For HfTiO4 (Pmn2_1), the biaxial strain in the (001) plane that gives a volume per atom of 18.629 Å³, within 0.010 Å³, is sought here with PET-OMAD-S in UPET. The accessible settings are limited to 0, +0.75, +1.5 and +2.25 %, and no intermediate values can be run.

The search starts at 0 %, which gives 18.488 Å³.

Because stretching a crystal usually gives it more volume, a value that is too low indicates which side to search next. The choice is +1.5 %, giving 18.598 Å³.

A straight line through the last two runs reaches the target at about +1.92 %. The nearest available setting is +2.25 %, which gives 18.650 Å³.

Results for the neighbouring settings +1.5 % and +2.25 % lie on either side of the target of 18.629 Å³, and both miss the tolerance. Closest is +2.25 %, which gives 18.650 Å³. A linear estimate between the two puts the target at about +1.95 %.